Finding the strain along [100] under uniaxial stress that gives CaHfAl2O6 (Imm2) a chosen effective hole mass

For CaHfAl2O6 (Imm2), we want to find the strain along [100] under uniaxial stress at which the effective hole mass comes to 1.257 mₑ, within 0.008 mₑ. We answer this with calculations using PBEsol in VASP. The settings available to us are limited to -1.2, 0, +1.2 and +2.4 %, so the search has to stay within these values.

The first run, at 0 %, gives 1.138 mₑ.

The value is below the target. With only one result, we do not yet know which direction raises it, so we try +1.2 % next and get 1.201 mₑ.

The last two runs define a straight line, and that line reaches the target near +2.3 %. The closest setting on offer is +2.4 %. It gives 1.259 mₑ.

That result lies within the tolerance, and we can stop here. The search took three runs.